# Adjustment of strain along [0001] under uniaxial stress to reach a set minimum direct gap for GaP (wurtzite)

The aim was to find the strain along [0001] under uniaxial stress at which the minimum direct gap of GaP (wurtzite) reached 1.75 eV, within 0.01 eV. This was determined by calculations with G0W0@PBE in ABINIT. The geometries used here came from an earlier relaxation with PBEsol. At no setting other than -2.4, -1.6, -0.8 and 0 % was a run possible.

At 0 %, the starting point, the result was 2.04 eV.
At the outermost setting, the first run had returned a value above the target. The search continued on the one remaining side with -0.8 %, which gave 1.96 eV.
From the last two runs, a linear estimate placed the target at roughly -2.90 %. The nearest setting available was -2.4 %, which gave 1.75 eV.
This lay within the tolerance, and no further settings were tried.